Which of 9 crystals of space group Pm has a mean nearest-neighbour distance of 2.688 Å, within 0.010 Å? We answer this one candidate at a time. Each calculation uses PBEsol in VASP. Below, each candidate appears with its known mean atomic mass.

| candidate | mean atomic mass (u) |
|---|---|
| Al2Ni2CuAg5 | 77.4 |
| AlW2Mo3 | 113.8 |
| Ti2NiPdSi4 | 46.6 |
| SiGe2Sn4Pb | 106.9 |
| Al4GaIn5P10 | 53.1 |
| InB5As6 | 51.5 |
| InAu | 155.9 |
| MgZn2CdTe4 | 97.2 |
| TaNiSiGe | 85.1 |

Earlier results for crystals of space group Pm show a pattern. Those with a higher mean atomic mass mostly have a larger mean nearest-neighbour distance. This guides the choice.

The first calculation is for SiGe2Sn4Pb. It yields 2.605 Å.

The value is too low. We choose AlW2Mo3, whose mean atomic mass is higher, at 113.8 u. It returns 2.683 Å.

This crystal meets the target of 2.688 Å. The search stops here.